Our target is a volume per atom of 23.8 Å³ for Ga3InSe3S (P3m1), with a tolerance of 0.2 Å³. The setting we vary is the pressure, and each run uses rev-vdW-DF2 in VASP 6.6.1. The available settings are 0, 1.5, 3, 4.5 and 6 GPa. Calculations at any other setting cannot be requested.

The search begins with a run at 0 GPa, which gives 25.2 Å³. So far the result is too high, and pressure lowers the volume per atom. The search therefore moves to 1.5 GPa, on the side that corrects this, and obtains 24.1 Å³.

That step helped but did not reach the target. A run further on, at 3 GPa, gives 23.3 Å³. The workflow stops here and reports that no setting reaches the target. The target of 23.8 Å³ lies between the results of the adjacent settings 1.5 GPa and 3 GPa, and neither is within the tolerance. Of the two, 1.5 GPa is closer, giving 24.1 Å³. A linear estimate between them suggests about 2.1 GPa.